### Dependence of the mean nearest-neighbour distance of Sc6NiTe2 (P-62m) on the strain along [11-20] under uniaxial stress

The question here is which strain along [11-20] under uniaxial stress gives Sc6NiTe2 (P-62m) a mean nearest-neighbour distance of 2.8299 Å, within 0.0010 Å. It is answered by a series of PET-OMat-S calculations in UPET. Calculations are available only at the settings -2.4, -1.6, -0.8 and 0 %.

A first calculation at 0 % gives a value of 2.8565 Å.
At this stage the value was too high. It is known that stretching a crystal usually moves its atoms apart. The search therefore turned to -1.6 %, and the result was 2.8386 Å.
From the last two runs, a linear estimate puts the target at roughly -2.38 %. At -2.4 %, the nearest setting available, the result is 2.8295 Å.
Since this value is within the tolerance of the target value, no further runs are needed.